Using VASP with PBEsol, we vary the pressure for ZrPbSeO2 (P4/mmm) until its maximum zone-centre phonon frequency without LO shift comes to 440 cm⁻¹, within 4 cm⁻¹. Calculations can be done at 0, 2.5, 5 and 7.5 GPa only, which sets the resolution of the answer.

The search begins at 0 GPa, which gives 411 cm⁻¹.

Run one was made at the edge of the available settings. Its value was too low, which leaves settings on one side only. Setting 2.5 GPa comes next and gives 437 cm⁻¹. That meets the target of 440 cm⁻¹ within the tolerance. The search ends after two runs.